Screening of crystals of space group P4mm for a target formation energy

rev-vdW-DF2 calculations in VASP 6.6.1 are used to identify, among 12 crystals of space group P4mm, a crystal whose formation energy equals -1.45 eV/atom within 0.06 eV/atom. One candidate is calculated at a time. The mean atomic mass of each candidate, known beforehand, is listed below.

```
candidate	mean atomic mass (u)
CuSnO2	54
Ni4Te3Se	87
ZnCdPbO3	72
Cr2TeSe	78
MnSbO3	45
Ni2PCl	46
W4PI	149
ScInPBr	68
LiSbO2	40
ZnPb2O3	88
LaFeO3	49
Fe2SeS	56
```

Among crystals of space group P4mm, a higher formation energy has mostly been found together with a higher mean atomic mass in earlier work. The selection is guided accordingly.

1. For ZnPb2O3, chosen as the starting candidate, the formation energy is found to be -1.20 eV/atom.
2. Since this result is too high, a crystal with a lower mean atomic mass is selected next: Cr2TeSe, with 78 u, which gives -0.11 eV/atom.
3. The result for Cr2TeSe moves away from the target, contrary to the rule of thumb, indicating that mean atomic mass alone does not determine the outcome. The search is continued. As the result is too high, LiSbO2 is calculated next, its mean atomic mass of 40 u being lower. It yields -1.66 eV/atom.
4. Taking a straight line through the preceding two results, a mean atomic mass near 45 u is predicted. Among the remaining crystals, MnSbO3 (45 u) is nearest and yields -1.46 eV/atom.

This result is within the tolerance, so this crystal was identified as the one sought.